# Determination of the biaxial strain in the (100) plane at which InAg6Sn (P4/mmm) attains a target density

For InAg6Sn (P4/mmm), the biaxial strain in the (100) plane giving a density of 9.441 g/cm³, with a tolerance of 0.006 g/cm³, was searched for. The calculations were carried out at the PBE level using VASP. The accessible settings are restricted to -1, 0, +1 and +2 %, and no runs are possible at any other value.

At +1 %, a value of 9.487 g/cm³ was obtained in the first run. A value that is too high has been obtained up to this point. Since stretching a crystal usually lowers its density, the setting +2 % is selected next, and the result is 9.444 g/cm³. The target of 9.441 g/cm³ is thus met within the tolerance, and the search is ended after two runs.